Target: an effective hole mass of 0.193 mₑ, within 0.030 mₑ, among 13 crystals of space group I-4m2. Candidates are calculated sequentially with PBEsol in the unnamed code. Values of band gap from earlier calculations are available for all candidates:

\begin{tabular}{lr}
\hline
candidate & band gap (eV) \\
\hline
MgZn4S5 & 2.245 \\
Zn3Cd2SeS4 & 1.206 \\
AlGa4P5 & 1.441 \\
AlGa2N3 & 2.384 \\
Ga2CuPS2 & 0.416 \\
AlGa2As3 & 0.834 \\
MgZn2Hg2Te5 & 0.337 \\
AlGa2P3 & 1.472 \\
AlGaSbP & 0.313 \\
AlGa2Sb3 & 0.379 \\
Y2CuPSe2 & 0.592 \\
AlGa2In2P5 & 1.323 \\
Ti2SiGeO8 & 2.777 \\
\hline
\end{tabular}

Earlier results for crystals of space group I-4m2 show that those with a larger band gap mostly have a larger effective hole mass, and this guides the choice of the next candidate.

For the first candidate, AlGa2N3, the result is 0.479 mₑ. As the value exceeds the target, a crystal with a smaller band gap is chosen next. This is MgZn4S5, at 2.245 eV, and the result is 0.435 mₑ. Since the value is too high, AlGa4P5 is tried next because of its smaller band gap of 1.441 eV. Its result is 0.234 mₑ. A straight line through the last two results puts the target at a band gap of about 1.277 eV. Of the remaining candidates, AlGa2In2P5 comes closest (1.323 eV), and it gives 0.210 mₑ. With this result inside the tolerance, the crystal sought has been found.